# Energy above the undeformed crystal of AgInTe2 (chalcopyrite) as a function of uniaxial strain along z

For AgInTe2 (chalcopyrite), the energy above the undeformed crystal is to be brought to 5.5 meV/atom, within 0.3 meV/atom, by choice of uniaxial strain along z. Each run is a calculation with LDA in the unnamed plane-wave code. Only the following settings are available for calculation: +0.75, +1.5, +2.25 and +3 %.

The search begins at +2.25 %, where the value is 3.1 meV/atom. With the value too low, the next setting is chosen on the side indicated by physics: the energy rises as the crystal is deformed further. This gives +3 %, with the result 5.4 meV/atom. The tolerance is met, so no further run is needed.